Search of crystals of space group Cm that contain phosphorus for a given transverse speed of sound

This search looks for a crystal among 12 crystals of space group Cm that contain phosphorus whose transverse speed of sound comes to 3.1 km/s, to within 0.1 km/s. Each is calculated in turn with MACE-MPA-0 in MACE. Earlier calculations supply volume per atom for all candidates, listed below.

```
candidate,volume per atom (Å³)
GaIn5As3P3,27.12
Ta3Nb2P5,15.48
AlGa7As7P,23.32
B4PN3,7.49
Al3AsPN,17.41
B3AsP2,12.49
Al3Sb3As4P2,24.54
Al2Ga2InAs2P3,22.89
AlSbP2,24.16
Al8In2SbAs4P5,23.48
Al4PN3,12.89
Na4Mg4Sb3P,31.02
```

Guide for the selection: in earlier results for crystals of space group Cm that contain phosphorus, volumes per atom and transverse speeds of sound mostly move in opposite directions.

1. Starting point Al3Sb3As4P2, result 2.2 km/s.
2. Result too low. Next candidate Al2Ga2InAs2P3, volume per atom 22.89 Å³, smaller than before. Result 3.1 km/s.

The result is close enough to 3.1 km/s, so this crystal is the one. Search finished.